# Finding the pressure that gives ZnSO4 (F-43m) the wanted band gap

Goal: find the pressure that brings the band gap of ZnSO4 (F-43m) to 7.00 eV within 0.03 eV, using HSE06@PBE calculations in GPAW. Before these calculations, all structures had been relaxed with PBEsol. For this check, calculations are possible at 0, 1.5, 3, 4.5 and 6 GPa only, and I cannot add intermediate settings.

The first run, at 1.5 GPa, gives 6.63 eV.

The result lies below the target. To see which way the value moves, I made a second run at 3 GPa. It comes out at 6.77 eV.

A straight line through the last two runs reaches the target at about 5.5 GPa. The nearest available setting is 6 GPa, which gives 6.99 eV.

This value is acceptable, and I stopped the search.

The complete run log, in order of execution, is as follows.

| pressure (GPa) | band gap (eV) |
|---|---|
| 1.5 | 6.63 |
| 3 | 6.77 |
| 6 | 6.99 |